The in-plane stress of AlGa4InP6 (R3) as a function of biaxial strain in the (0001) plane

This search seeks the biaxial strain in the (0001) plane for which AlGa4InP6 (R3) has an in-plane stress of -3.5 GPa, with a tolerance of 0.4 GPa. Each run is a PBEsol calculation performed in VASP. Calculations are available only at the following settings: -2, -1, +1 and +2 %.

Starting at +1 %, one obtains 1.9 GPa. So far the value is too high. It is known that more stretching needs more tensile stress. The search therefore moves to -2 %, and the result is -3.8 GPa. The target of -3.5 GPa is thereby met within the tolerance, and the search stops here. Interpolated between the runs, the setting that gives exactly -3.5 GPa lies near -1.84 %.